Screening crystals of space group P-3m1 for a chosen band gap

Among 11 crystals of space group P-3m1, we seek one whose band gap is 1.331 eV, to within 0.100 eV. Each candidate is calculated in turn with HSE06@PBE, using GPAW. It should be mentioned that the crystal structures had been relaxed with PBE before these values were calculated.

For all candidates, the mean atomic mass is known in advance. The values are as follows.

| candidate | mean atomic mass (u) |
|---|---|
| Ag3IBr2 | 102 |
| Na3Ta2NbO9 | 45 |
| Cs2PdC2 | 79 |
| Rb2ZrF6 | 42 |
| Y2SeO2 | 58 |
| Rb2PdC2 | 60 |
| Al2InN3 | 35 |
| K2PdC2 | 42 |
| Sb2O3 | 58 |
| Cs2RbSn3Br9 | 95 |
| Ga2InN3 | 49 |

The choice is guided by a tendency seen in earlier results for crystals of space group P-3m1: a higher mean atomic mass mostly goes with a smaller band gap.

Starting with K2PdC2, we obtain 2.373 eV. Too high a value calls for a higher mean atomic mass. The next candidate is Ga2InN3, at 49 u, and it yields 1.266 eV. This crystal is therefore the one sought, and the search ends here.